Screening crystals that contain cobalt by density of states at the Fermi level

We calculate the density of states at the Fermi level of 13 crystals that contain cobalt with PBEsol in GPAW 26.7.0, one candidate at a time, until one comes within 0.1 states/eV per atom of 1.3 states/eV per atom. For reference, the candidates and their mean nearest-neighbour distances from earlier calculations are:

```
candidate      structure  mean nearest-neighbour distance (Å)
CoPtRuSi6           I4mm                                2.368
CoSi           rock salt                                2.311
LaCo2As2          I4/mmm                                2.495
ZrCo2        cubic Laves                                2.546
Hf3Co3SiGe2        P-62m                                2.503
FeCo3         Cu3Au type                                2.474
HfCo2        cubic Laves                                2.538
CoSi                Pnma                                2.264
CoAsO3              P4mm                                1.886
HfCoPtSi2          I-4m2                                2.421
CoNi2Si6            Immm                                2.308
AlCoCu              P3m1                                2.469
Hf3Co3SiGe2          P-6                                2.495
```

Previous results for crystals that contain cobalt show density of states at the Fermi level mostly increasing with mean nearest-neighbour distance, so the candidates are chosen with that in mind.

First up is CoSi (rock salt). The calculation gives a density of states at the Fermi level of 0.7 states/eV per atom.

Since we fell short, the next choice is ZrCo2, with a larger mean nearest-neighbour distance of 2.546 Å. Its result is 1.3 states/eV per atom.

That matches 1.3 states/eV per atom within the tolerance, so this crystal is the one, found after two runs.